This study searches for the pressure that brings the volume per atom of Sc3InN4 (C2/m) to 11.88 Å³, to within 0.02 Å³, using SevenNet-l3i5 calculations in SevenNet 0.13.0. Runs can be performed at 0, 1.5, 3, 4.5 and 6 GPa, and at no settings in between.

The first run, at 0 GPa, gives 11.92 Å³. At this point the result is too high. It is known that pressure lowers the volume per atom. This points the search toward 3 GPa, where the value is 11.74 Å³. The target lies between the results at 0 GPa and 3 GPa, so the next run is at 1.5 GPa, between the two. It gives 11.83 Å³. Both neighbouring settings, 0 GPa and 1.5 GPa, miss the tolerance, although the target of 11.88 Å³ lies between their results. The search therefore reports 0 GPa as the closest, with 11.92 Å³. Interpolating linearly between the two results gives an estimate of about 0.7 GPa.